### A crystal with a set heat capacity at 300 K among crystals of space group P-4m2 that contain nitrogen

The task is to find a crystal with a heat capacity at 300 K of 19.17 J/(K·mol of atoms), within 0.30 J/(K·mol of atoms), among 9 crystals of space group P-4m2 that contain nitrogen. Calculations run one by one with PBEsol in Quantum ESPRESSO. The volume per atom of each candidate is known from earlier calculations. The table below lists them.

| candidate | volume per atom (Å³) |
|---|---|
| Ga2AsN | 16.394 |
| Ga2PN | 15.359 |
| Al2PN | 14.757 |
| AlBN2 | 8.068 |
| In2PN | 19.939 |
| ScAlN2 | 12.269 |
| B2PN | 8.608 |
| InBN2 | 9.874 |
| GaBN2 | 8.366 |

Known trend for crystals of space group P-4m2 that contain nitrogen: volume per atom and heat capacity at 300 K mostly rise together. The choice of candidates follows this.

The first candidate is InBN2. Its heat capacity at 300 K comes out as 16.19 J/(K·mol of atoms).

That is too low. Next comes a crystal with a larger volume per atom: ScAlN2, at 12.269 Å³. It gives 17.36 J/(K·mol of atoms).

A straight line through the last two results puts the target at a volume per atom of about 15.974 Å³. Ga2AsN comes nearest among those left, at 16.394 Å³. It gives 21.65 J/(K·mol of atoms).

By a straight line through the last two points, the target lies at a volume per atom of about 14.009 Å³. The next pick is Al2PN (14.757 Å³), which gives 19.02 J/(K·mol of atoms).

This crystal fits. The search is complete after four runs.